## Screening of crystals of space group F-43m that contain palladium for a target entropy at 298 K

Which of 9 crystals of space group F-43m that contain palladium has an entropy at 298 K of 28.32 J/(K·mol of atoms), within 0.60 J/(K·mol of atoms), is determined by calculating the entropy at 298 K for one candidate at a time with PBEsol in VASP 6.6.1. The table below lists the known mean atomic mass of each candidate.

```
candidate,mean atomic mass (u)
Li2AlPd,36.8
MgAgPdSn,89.3
MgCuPdSn,78.2
Li2PdSb,60.5
LiMgCdPd,62.5
Li2InPd,58.8
LiMgPdSn,64.1
Li2GaPd,47.5
Be5Pd,25.2
```

The choice is guided by earlier results for crystals of space group F-43m that contain palladium, in which a higher mean atomic mass mostly came with a higher entropy at 298 K.

For LiMgPdSn, the first candidate, an entropy at 298 K of 32.13 J/(K·mol of atoms) is obtained. As the last value lies above the target, Li2InPd, with a lower mean atomic mass of 58.8 u, follows. It yields 31.13 J/(K·mol of atoms). By linear estimate, the target corresponds to a mean atomic mass of about 43.9 u. The next candidate is therefore Li2GaPd, whose mean atomic mass is 47.5 u. It gives 28.04 J/(K·mol of atoms). This is the crystal that was looked for. The search is concluded after three runs.